For VSn2 (Fddd), we search for the strain along [010] under uniaxial stress that brings the mean nearest-neighbour distance to 2.755 Å. A result within 0.001 Å counts as a match. The method is PET-OMAD-S, and the program is UPET 0.3.1. Only the following settings are possible for the runs: -0.8, 0, +0.8 and +1.6 %.

The first run is at +1.6 %. It gives 2.770 Å.
The result was too high, so the setting had to change. From physics, stretching a crystal usually moves its atoms apart. This points to 0 %, which gave 2.755 Å.
That is close enough to the target of 2.755 Å. The search stops here.